Finding the strain along [001] under uniaxial stress that gives CdS (zinc blende) a chosen transverse strain

This search looks for the strain along [001] under uniaxial stress at which the transverse strain of CdS (zinc blende) equals 0.68 %, to within 0.10 %. All runs are done with PW91 in Quantum ESPRESSO 7.5. The search is limited to the settings -3, -1.5, +1.5 and +3 %, since runs are possible there and nowhere else.

The search starts at -3 %. The result is 1.26 %.

So far the result is too high. It is known that a crystal that is stretched in one direction usually shrinks across it. This points to -1.5 % as the next setting, which gives 0.63 %. That meets the target within the tolerance, so the search finishes with two runs.